Among 9 crystals of space group F-43m, one is sought whose maximum zone-centre phonon frequency without LO shift equals 605 cm⁻¹ to within 8 cm⁻¹. Calculations with PET-MAD-S 1.6 in UPET are made for a single candidate at a time.

The candidates, with their previously known mean atomic masses, are these:

| candidate | mean atomic mass (u) |
|---|---|
| GaAgAu2 | 142.88 |
| LiIn2Cd | 87.25 |
| TiAlCuW | 80.56 |
| LuYCuOs | 129.41 |
| Cu2AgPb | 110.54 |
| MgZrInIr | 105.64 |
| Mg2AlPd | 45.50 |
| NaInGeF6 | 36.05 |
| AgAu2Pt | 174.22 |

In earlier work on crystals of space group F-43m, those with a higher mean atomic mass were mostly found to have a lower maximum zone-centre phonon frequency without LO shift. Candidates are picked with this in mind.

AgAu2Pt is taken first, and its maximum zone-centre phonon frequency without LO shift is 144 cm⁻¹. Since the result is below the target, NaInGeF6 is chosen next for its lower mean atomic mass of 36.05 u. Its result is 600 cm⁻¹. With this the search is complete after two runs: this is the crystal required.